### Finding the pressure that gives MoTe4Br (P-1) the desired minimum direct gap

At which pressure does the minimum direct gap of MoTe4Br (P-1) come to 0.62 eV, within 0.01 eV? The question was answered with LDA (VWN) calculations carried out in FLEUR. Before these calculations, all structures were relaxed with r2SCAN+D3(BJ). Runs are available at 0, 1, 2 and 4 GPa and at no other settings, which means the setting in question can only be one of these.

At 2 GPa, the first value obtained is 0.69 eV.

Being too high, this value calls for a second run to settle the direction, made at 1 GPa and giving 0.73 eV.

A linear estimate from the last two results places the target near 3.7 GPa. The closest setting available is 4 GPa, where the value is 0.62 eV.

This lies within the tolerance, so the search ends here after three runs.